## Adjusting the pressure to reach a target density in B6AsN5 (Cm)

The task was to determine the pressure that brings the density of B6AsN5 (Cm) to 4.207 g/cm³ within 0.010 g/cm³. I used PET-MAD-S 1.6 in UPET for this. As it stands, we can compute results at 0, 4, 8 and 12 GPa and at no other settings.

The first run, at 4 GPa, gave 4.176 g/cm³. It is known that pressure raises the density. As the value was too low, the next run used 12 GPa, and the result was 4.283 g/cm³.

A linear estimate from the last two runs places the target at about 6.3 GPa. I ran the nearest available setting, 8 GPa, and obtained 4.231 g/cm³. No setting meets the requirement. The target of 4.207 g/cm³ lies between the results for 4 GPa and 8 GPa, which are neighbouring settings, but neither result is within the tolerance. The closer of the two is 8 GPa, with 4.231 g/cm³. A straight line between the two results reaches 4.207 g/cm³ at about 6.3 GPa.